At which pressure does the density of Hf2SiC (Pmmn) come to 10.66 g/cm³, within 0.04 g/cm³? We answer this with PET-OMat-S calculations in UPET. Runs are available at 0, 3, 6 and 12 GPa and at no other setting.

Our first run uses 6 GPa and returns 10.85 g/cm³.

It is known that pressure raises the density. As the present result is too high, the search continues with 3 GPa and finds 10.66 g/cm³.

With this the search reaches 10.66 g/cm³ within the tolerance and stops.